At what biaxial strain in the (11-20) plane does the in-plane stress of HfMoN2 (P-3m1) reach 8.28 GPa, within 0.80 GPa? To be settled by SevenNet-l3i5 calculations in SevenNet. Calculations are limited to the settings -1.6, -0.8, +0.8 and +1.6 %.

Starting at -0.8 % gives -3.77 GPa.

+1.6 % next, because the value is too low and more stretching needs more tensile stress. Result: 7.94 GPa. This is close enough to 8.28 GPa, so the search ends here, after two runs.